Among 11 films that contain cadmium, we seek one with an ionisation energy of 4.7 eV within 0.1 eV. The ionisation energy is calculated for one candidate at a time with HSE06 in VASP. The crystal structures were relaxed beforehand with r2SCAN. For each candidate, the band gap has been determined in earlier calculations. These values are collected below.

```
candidate	crystal structure	film	band gap (eV)
BaCdPF(100)	P4/nmm	10.9 Å	1.7
CdCN2(10-10)	R-3m	6.1 Å	1.6
CdSiSbN(11-20)	P3m1	5.9 Å	1.5
CdPb4Te5(110)	I4/m	7.1 Å	1.5
V2CdO6(010)	C2/m	3.6 Å	4.1
MgCd3O4(010)	Amm2	8.6 Å	1.9
CaCd2P2(11-20)	P-3m1	8.5 Å	1.4
HgCdTe2(11-20)	P3m1	4.6 Å	2.6
CdPbTeSe(11-20)	R3m	8.5 Å	1.7
Be4CdSe2S3(11-20)	R3m	7.2 Å	3.7
MgZn2CdS4(010)	Cm	7.8 Å	3.6
```

The choice of the next candidate is informed by earlier results for films that contain cadmium, in which the ionisation energy tends to be higher where the band gap is larger.

The first candidate is CdPbTeSe(11-20), with a calculated ionisation energy of 5.3 eV. This result is too high, so a crystal with a smaller band gap is chosen next: CdSiSbN(11-20), with a band gap of 1.5 eV. It gives 5.4 eV. The result for CdSiSbN(11-20) moved away from the target, contrary to the rule of thumb, indicating that the band gap is not the only factor. The search continues. With the result too high, CaCd2P2(11-20) is selected for its smaller band gap (1.4 eV). Its calculated value is 4.6 eV. This identifies the crystal sought, and no further candidates need to be examined.